Calculations with PET-OMat-S in UPET 0.3.1, done one candidate at a time, are used to find which of 13 crystals of space group P6_3/mmc has a maximum zone-centre phonon frequency without LO shift of 235.05 cm⁻¹ within 20.00 cm⁻¹. The table lists the mean nearest-neighbour distance for each candidate, known from earlier calculations.

| candidate | mean nearest-neighbour distance (Å) |
|---|---|
| CaGa2 | 2.795 |
| Na2LiSn | 3.115 |
| ZrPbTe3 | 3.074 |
| Cr4AlN3 | 2.088 |
| YMgGe | 2.849 |
| La2Ir2I | 2.985 |
| AlInTe3 | 2.820 |
| BaMnO3 | 2.127 |
| RbTaBr3 | 2.904 |
| MgAg3 | 2.936 |
| Ti3Ga | 2.795 |
| ScReC2 | 2.188 |
| Hf4AlN3 | 2.336 |

In earlier results for crystals of space group P6_3/mmc, crystals whose mean nearest-neighbour distance is larger mostly had a lower maximum zone-centre phonon frequency without LO shift. The search follows this rule within the family. Cr4AlN3 comes first. Its maximum zone-centre phonon frequency without LO shift is 595.03 cm⁻¹. With the result too high, CaGa2 is chosen for its larger mean nearest-neighbour distance of 2.795 Å. It returns 223.57 cm⁻¹. The search ends here, since this crystal meets the target of 235.05 cm⁻¹.